# A numerical search through crystals of space group P3m1 that contain oxygen for a wanted minimum direct gap

Using CP2K with LDA, I determine which of 15 crystals of space group P3m1 that contain oxygen has a minimum direct gap of 0.871 eV, to within 0.200 eV, by calculating one candidate after another.

Before starting, I collect the known volume per atom of each candidate from earlier calculations in a table.

| candidate | volume per atom (Å³) |
|---|---|
| LaScO3 | 13.26 |
| Si3GeO8 | 17.48 |
| Mg2ZnCdO4 | 12.65 |
| Mg3ZnO4 | 11.71 |
| ScInO3 | 11.38 |
| LaAlO3 | 12.78 |
| CaZn2CdO4 | 13.81 |
| LaYO3 | 14.35 |
| ZrSi3O8 | 19.49 |
| MgZn2CdO4 | 12.57 |
| MgZn3O4 | 11.58 |
| Si3SnO8 | 18.96 |
| TiSi3O8 | 18.31 |
| Si3CO8 | 14.87 |
| Ti2SiPbO8 | 23.28 |

Among crystals of space group P3m1 that contain oxygen, a larger volume per atom has mostly gone with a larger minimum direct gap in earlier results. I let this guide my choice.

My first calculation is for MgZn2CdO4. It gives 0.509 eV. The value is below the target. I move to LaScO3, whose volume per atom is larger (13.26 Å³), and obtain 3.765 eV. Since the result exceeds the target, I choose Mg2ZnCdO4, with a smaller volume per atom of 12.65 Å³. It yields 0.842 eV. The result is close enough to 0.871 eV, so this crystal is my answer.